### Finding the pressure that gives Mg2SnO4 (spinel) a chosen band gap

The question here is at which pressure the band gap of Mg2SnO4 (spinel) reaches 2.61 eV, to within 0.02 eV. We answer it with LDA calculations in CP2K. Runs were not possible at arbitrary settings. We could use 0, 2.5, 5 and 10 GPa and no others.

We begin at 2.5 GPa and obtain 2.54 eV. The result lies below the target, but from a single run the right direction is unknown. A run at 10 GPa gives 2.78 eV. A straight line through the last two runs reaches the target at about 4.7 GPa. The nearest available setting is 5 GPa, which gives 2.62 eV. The value is within the tolerance, which completes the search after three runs.